The task is to find the share of In replaced by Al that brings the lattice parameter c of YSc2In2N5 (C2/m) to 5.432 Å within 0.010 Å. To this end, calculations were performed with SevenNet-0 in SevenNet. Calculations can be carried out only at the following settings: 0, 25, 50, 75 and 100 %.

The initial run was made at 0 % and produced 5.714 Å. The first run used the setting at one end of the range, and its value came out too high. That leaves only the settings on one side, so 50 % is tried next. It gives 5.582 Å. The last step went in the right direction but not far enough, so the next run was made further on, at 100 %. It gave 5.433 Å. The result is within the tolerance, so no further runs are required.